Effective hole mass across crystals of four elements: a targeted search

Among 10 crystals of four elements, one is sought whose effective hole mass lies within 0.04 mₑ of 0.16 mₑ. Each candidate is calculated in turn with PBEsol in VASP. For each candidate, the minimum direct gap is already available from previous calculations, as follows.

```
candidate     structure  minimum direct gap (eV)
LiZnPSe4            I-4                      2.0
MgCd5SeS5          P3m1                      0.9
HfTi2SiC4          P3m1                      0.8
InBSbP              R3m                      0.6
Li3TlH8N4           I-4                      1.7
Al2Cu2SeS3           C2                      1.5
Mg2Pb3SeS4         Imm2                      1.0
AlTlAsP              Cc                      0.4
Ca6As2Br3Cl3      P-4m2                      1.6
YInPb2Se5        Cmc2_1                      1.3
```

Among crystals of four elements, earlier calculations indicate that a larger minimum direct gap usually goes with a larger effective hole mass, and the search is guided accordingly.

Candidate 1: MgCd5SeS5. Result: 0.39 mₑ. This is too high, so a crystal with a smaller minimum direct gap is taken next: HfTi2SiC4, with 0.8 eV. It gives 1.14 mₑ. Against the rule of thumb, HfTi2SiC4 lies further from the target than before. The minimum direct gap evidently does not decide the matter alone, and the search goes on. Since the value lies above the target, AlTlAsP is chosen for its smaller minimum direct gap of 0.4 eV. Its result is 0.09 mₑ. This is too low, so a crystal with a larger minimum direct gap is taken next: InBSbP, with 0.6 eV. It gives 0.15 mₑ. The result matches the target of 0.16 mₑ, so this crystal is the one looked for, found after four runs.